The aim was to find the strain along [010] under uniaxial stress that brings the density of YSc3InN5 (Cm) to 5.711 g/cm³, within a tolerance of 0.008 g/cm³, on the basis of LDA calculations carried out in VASP 6.6.1. Runs can be carried out only at 0, +1.2, +2.4 and +3.6 %, with no intermediate settings.

We began at +3.6 %, which yields 5.622 g/cm³. It is known that stretching a crystal usually lowers its density. As the value reached so far is too low, the search moves to the side this points to, where +2.4 % gives 5.659 g/cm³. According to a linear estimate from the last two runs, the target is reached at about +0.7 %. At +1.2 %, the closest available setting, we find 5.698 g/cm³. This moves toward the target without reaching it, and the next run, further on at 0 %, yields 5.736 g/cm³. Between the neighbouring settings 0 % and +1.2 %, the result passes through the target of 5.711 g/cm³, yet neither of them lies within the tolerance. The setting +1.2 % comes closest, giving 5.698 g/cm³, and a straight line between the two results reaches the target at about +0.8 %.